## Selection of a crystal with a target bulk modulus from crystals that contain hafnium

Calculations with PET-OMat-S in UPET are used to identify which of 10 crystals that contain hafnium has a bulk modulus of 142 GPa, within 9 GPa. The candidates are treated one at a time. Earlier calculations provide the mean nearest-neighbour distance for each candidate, as given in the following table.

| candidate | structure | mean nearest-neighbour distance (Å) |
|---|---|---|
| ZrHf2BCN | Pm | 2.319 |
| HfGe2Sn | R3m | 2.671 |
| Hf3MoN4 | Pmn2_1 | 2.249 |
| Zr2HfTiN4 | Cm | 2.223 |
| Rb2HfCdTe4 | P-6m2 | 2.995 |
| ZrHfCrN3 | I4mm | 2.143 |
| ZrHfSiGeS2 | Pmm2 | 2.637 |
| Hf2Sn2TeSe4S3 | P1 | 2.484 |
| HfTiC2 | P6_3mc | 2.049 |
| BaHfTi2O6 | R3 | 2.096 |

For crystals that contain hafnium, earlier results indicate that the bulk modulus is mostly lower where the mean nearest-neighbour distance is larger. The choice of the next candidate follows this.

For Rb2HfCdTe4, the first candidate, the calculated bulk modulus is 15 GPa. As the value falls short of the target, the next candidate is chosen with a smaller mean nearest-neighbour distance. This is ZrHfSiGeS2 (2.637 Å), which yields 125 GPa. With the value too low, Hf2Sn2TeSe4S3 is chosen next for its smaller mean nearest-neighbour distance of 2.484 Å. Its result is 9 GPa. For Hf2Sn2TeSe4S3, the result deviates further from the target, which the rule of thumb does not predict. Factors other than the mean nearest-neighbour distance evidently contribute, and the search continues. Since the value is too low, a candidate with a smaller mean nearest-neighbour distance follows, namely HfTiC2 with 2.049 Å. The calculation gives 155 GPa. A straight line through the last two results puts the target at a mean nearest-neighbour distance of about 2.088 Å. Of those left, BaHfTi2O6 comes nearest (2.096 Å), and it gives 140 GPa. This identifies the crystal sought, after five runs.